12 crystals that contain silicon. Looking for a mean nearest-neighbour distance of 2.569 Å (within 0.030 Å). One calculation per candidate, PBE in the unnamed plane-wave code.

Known mean atomic mass for each candidate:

```
candidate   structure  mean atomic mass (u)
Zn3Ag3Si2        Pmm2                 71.99
Si3GeO8          P2/m                 23.74
Si2SnC3            Cm                 35.15
ZrTi3Si8           Cm                 38.29
WSi2         fluorite                 80.00
Ti3PtSi3Ge         Pm                 61.95
Na2SiO3        Cmc2_1                 20.34
SiO2           C222_1                 20.03
Al2SiSnO7          Cm                 28.43
RuSi            P2_13                 64.58
Si3GeC2         I-4m2                 30.15
HfSi2GeO8       I-4m2                 36.27
```

Earlier results on crystals that contain silicon: mean atomic mass and mean nearest-neighbour distance mostly rise together. A higher mean atomic mass usually means a larger mean nearest-neighbour distance. This guides which candidate to try.

First calculation, Na2SiO3: 1.862 Å.

Too low a result points to a higher mean atomic mass, and Ti3PtSi3Ge, at 61.95 u, is calculated next, yielding 2.554 Å.

This crystal is the one we wanted. Search done after two runs.